Adjustment of biaxial strain in the (001) plane to set the volume per atom of ZrHfN2 (P4/mmm)

The volume per atom of ZrHfN2 (P4/mmm) was to be brought to 12.006 Å³, within 0.020 Å³, by choice of the biaxial strain in the (001) plane. The runs used PBEsol in VASP. The set of settings was fixed in advance at 0, +0.8, +1.6 and +2.4 %, so runs could be made at these values only.

The run at 0 % came first and gave 11.563 Å³. The result up to this point was too low, and stretching a crystal usually gives it more volume. The search therefore went on with +0.8 %, which gave 11.708 Å³. From the last two runs, a linear estimate pointed to about +2.44 %. At +2.4 %, the nearest setting available, the result was 12.005 Å³. The value lay within the tolerance, which ended the search.